The question here is at which strain along [1-100] under uniaxial stress the mean nearest-neighbour distance of WMoN2 (P-3m1) reaches 2.1749 Å, within 0.0008 Å. We answer it with PBE calculations in VASP 6.6.1. The settings we can run are -4.5, -3, -1.5 and 0 %, and those are the only ones available to us.

First we try 0 %. The result is 2.1856 Å. Here the physics tells us where to go: stretching a crystal usually moves its atoms apart. Our value is too high, so we step to −3 % and get 2.1745 Å. This result is close enough to the target of 2.1749 Å, which ends the search. For the record, an interpolation between runs puts exactly 2.1749 Å at roughly −2.89 %.